Search over the strain along [001] under uniaxial stress for a target band gap of ZrO2 (I4_1/amd)

This search looked for the strain along [001] under uniaxial stress that gave ZrO2 (I4_1/amd) a band gap of 6.057 eV, within 0.010 eV. The band gap was calculated with HSE06@PBE, using GPAW. For the geometry, structures that had previously been relaxed with PBEsol were used. Because runs were possible at -1.5, 0, +1.5 and +3 % only, the search was restricted to this set of settings.

The first setting tried was +1.5 %, and the result was 5.969 eV. The value was below the target. Since one run could not show the direction, a second run was made at 0 %, which gave 5.889 eV. A straight line through the last two runs reached the target at about +3.1 %. The nearest available setting was +3 %, which gave 6.056 eV. This met the target of 6.057 eV within the tolerance, so the search was complete.